**Search over share of O replaced by N for a target lattice parameter a in RuO2 (rutile)**

The target is a lattice parameter a of 4.57 Å ± 0.01 Å for RuO2 (rutile). The share of O replaced by N is varied, and each setting is evaluated with CHGNet 0.3.0 in the chgnet package. Of all conceivable settings, runs are possible only at 0, 6.25, 12.5 and 25 %.

Starting at 0 % gave 4.52 Å. A value that was too low was obtained with the first run, which used an extreme setting. Settings on one side only are left to be tried. 6.25 % was run next and yielded 4.55 Å. A linear estimate from the last two results places the target near 10.4 %. The closest available setting is 12.5 %, which gave 4.57 Å. This is within the tolerance of the target, and the search was ended after three runs.

The sequence of runs is reproduced in the table that follows.

```
share replaced (%)  a (Å)
0                    4.52
6.25                 4.55
12.5                 4.57
```